Among 9 crystals of space group Pm, a crystal is sought whose minimum optical phonon frequency is 121 cm⁻¹, within 4 cm⁻¹. Each candidate is calculated in turn with PET-OMat-S, using UPET.

Earlier calculations give the bulk modulus of each candidate, listed below.

```
candidate    bulk modulus (GPa)
TaNb2V3N6                 328.2
Mg4TeSe2S                  43.4
AlSb5P6                    29.0
GaAuTeS                    15.8
ZrTi3Si4                  142.1
Zr3TiAl3Sn                101.4
Co2Pt2Si3Ge               171.5
Cu2Ag3PdSn2                93.1
Pd7IrSi6Ge2               143.5
```

Previous calculations on crystals of space group Pm show a tendency for the minimum optical phonon frequency to be higher when the bulk modulus is higher, and this informs the selection. First, Zr3TiAl3Sn is calculated, giving 72 cm⁻¹. The value lies below the target. The next candidate has a higher bulk modulus: Co2Pt2Si3Ge, at 171.5 GPa, which gives 85 cm⁻¹. This is too low, so a crystal with a higher bulk modulus is taken next: TaNb2V3N6, whose bulk modulus is 328.2 GPa. It gives 167 cm⁻¹. The search ends here without a match. On the results so far and the rule guiding the search, the sought crystal should have a bulk modulus between 171.5 GPa and 328.2 GPa, but none of the untried candidates falls in that range. The nearest result was that of Co2Pt2Si3Ge, at 85 cm⁻¹.